### Finding the strain along [0001] under uniaxial stress at which V2AlC (P6_3/mmc) reaches a wanted density

This search targets a density of 4.976 g/cm³ (within 0.004 g/cm³) for V2AlC (P6_3/mmc), varying the strain along [0001] under uniaxial stress. All runs use PBEsol in the unnamed code. Runs can be performed at 0, +1, +2 and +3 %, but not at any intermediate setting.

At 0 %, the first result is 5.003 g/cm³. Given that stretching a crystal usually lowers its density, we step from a result that is too high to +2 %. There we find 4.950 g/cm³.

By a linear estimate the target lies near +1.0 %. The nearest setting we can use is +1 %, which gives 4.977 g/cm³. The result falls within the tolerance, and no further runs are needed.